I am looking for a crystal among 12 crystals that contain cadmium whose shear modulus is 14 GPa, give or take 1 GPa. Each candidate is calculated separately with PET-OMat-S in UPET. For each candidate, the mean nearest-neighbour distance is known from earlier calculations:

```
candidate	structure	mean nearest-neighbour distance (Å)
MgZn2CdSe2S2	P2	2.45
Cd2Hg6Se3S5	P3m1	2.62
Cd2Hg2SeS3	P3m1	2.59
Ca2CdPd	Amm2	3.00
CdSn3Te4	Pm-3m	3.17
MgCdHg3S5	Imm2	2.55
MgZnCd2Te4	Amm2	2.76
Zn4CdTe4Se	Imm2	2.62
Al8Cd2NiPt	P2/m	2.49
Al2CdS4	spinel	2.46
Cs2CdPbBr5Cl	P4/mmm	3.07
MgZn3CdS5	R3m	2.39
```

Earlier results for crystals that contain cadmium show that those with a larger mean nearest-neighbour distance mostly have a lower shear modulus. This relation guides the choice among the candidates.

The first calculation, for Cs2CdPbBr5Cl, gives a shear modulus of 9 GPa. Since the result is below the target, I picked a crystal with a smaller mean nearest-neighbour distance: MgZnCd2Te4, at 2.76 Å. It gives 14 GPa. This crystal meets the criterion, so I stopped after two runs.